The question is which of 15 crystals that contain hafnium has a volume per atom of 19.7 Å³, within 0.6 Å³. The volume per atom is calculated for one candidate at a time with PBE in VASP 6.6.1.

The candidates are listed below with their mean atomic mass, which is known beforehand.

| candidate | structure | mean atomic mass (u) |
|---|---|---|
| HfRe3 | Cu3Au type | 184 |
| HfPb4O | P6/mmm | 171 |
| HfTaN3 | C222_1 | 80 |
| Hf2W2TeS | P-3m1 | 147 |
| HfH5 | P-62m | 31 |
| Sc3Hf2N | Cmmm | 84 |
| HfB3 | R-3c | 53 |
| HfW | WC type | 181 |
| HfB4C | P6/mmm | 39 |
| Hf7N | R-3 | 158 |
| SrHf | zinc blende | 133 |
| Hf2TaN3 | P4mm | 97 |
| HfBeC2N | Pc | 45 |
| HfC | wurtzite | 95 |
| Hf4C3 | I-43m | 107 |

In earlier results for crystals that contain hafnium, the mean atomic mass and the volume per atom mostly rise together, a higher mean atomic mass corresponding to a larger volume per atom. This trend directs the search.

The first candidate is Hf4C3, whose volume per atom comes out as 13.3 Å³. Being below the target, the result points to a crystal with a higher mean atomic mass. For Hf2W2TeS, with 147 u, the calculation gives 19.6 Å³. At 19.6 Å³, the value for Hf2W2TeS lies within the tolerance, which concludes the search after two runs.